Out of 10 crystals that contain hafnium, we want the one with a minimum direct gap of 4.059 eV, within 0.100 eV. Candidates are calculated in turn with rev-vdW-DF2, using CP2K. Listed below is the known mean atomic mass for each of the candidates.

| candidate | structure | mean atomic mass (u) |
|---|---|---|
| HfSi5N8 | I-4 | 30.8 |
| HfSnO4 | Cmmm | 60.2 |
| Hf2GeN4 | R3m | 69.4 |
| Hf3TiO8 | Pmmm | 59.3 |
| SrHfN2 | R-3m | 73.5 |
| Hf2P3I3 | Pm | 103.8 |
| Li2HfF6 | P-31m | 34.0 |
| Hf2SeSF4 | P4/mmm | 68.0 |
| ZrHf3Se8 | C2/m | 104.9 |
| ZrHfSnSe6 | P3m1 | 95.8 |

In earlier results for crystals that contain hafnium, the minimum direct gap was mostly smaller where the mean atomic mass was higher. This tells us which candidate to try next.

For Li2HfF6, the first candidate, the minimum direct gap is 7.891 eV. Too high. We move to a higher mean atomic mass and take Hf2GeN4, with 69.4 u, which gives 0.623 eV. A linear estimate through the last two points suggests a mean atomic mass near 52.7 u. Hf3TiO8, with 59.3 u, is the nearest candidate left, and it gives 1.728 eV. Look at the interval first. The rule and the results put the wanted mean atomic mass between 34.0 u and 59.3 u. Then look at what is still untried: none of it lands in that interval. That leaves Hf3TiO8 as the closest result, at 1.728 eV, after three runs.